**Finding a target change in volume per atom among point defects in crystals that contain antimony**

The task: among 11 point defects in crystals that contain antimony, find one with a change in volume per atom of 2.480 %, within 0.100 %. Each candidate is calculated in turn with r2SCAN in VASP 6.6.1.

The distance to the site's neighbours of every candidate is known from earlier calculations. Here they are.

```
candidate      crystal structure                                           defect  mean distance to neighbours (Å)
InSb                       I-4m2  25% Sn, −0.8% biaxial strain in the (001) plane                           3.0808
Al3Ga3SbAs3P2               P31m                       Sn-doped, cell of 36 atoms                           2.6605
Al2GaSb3                   I-4m2                       Se-doped, cell of 30 atoms                           2.6067
In4SbAs2P                    R3m                       Si-doped, cell of 32 atoms                           2.5739
AlGa2InSb3P                   Pm                       Zn-doped, cell of 32 atoms                           2.5837
AlBSbN                       R3m                                           25% Zn                           2.1630
AlGa2SbAs2                  P3m1                       Se-doped, cell of 24 atoms                           2.5979
SrAg4Sb2                    R-3m                                           25% Cd                           3.1793
MgNi2Sb                  Heusler                       Pb-doped, cell of 32 atoms                           2.7384
Ga2SbP                       R3m                                         12.5% Cd                           2.6274
Al4GaSb4As                    Cm                       Pb-doped, cell of 30 atoms                           2.8973
```

A rule from earlier results applies to point defects in crystals that contain antimony. Those with a larger distance to the site's neighbours mostly have a larger change in volume per atom. So the distance to the site's neighbours guides the choice.

First up: Ga2SbP with 12.5% Cd, with a change in volume per atom of 1.624 %.

That is too low. So a crystal with a larger distance to the site's neighbours comes next: Pb-doped Al4GaSb4As, whose distance to the site's neighbours is 2.8973 Å. It gives 2.524 %.

That is close enough to 2.480 %. The search ends after two runs.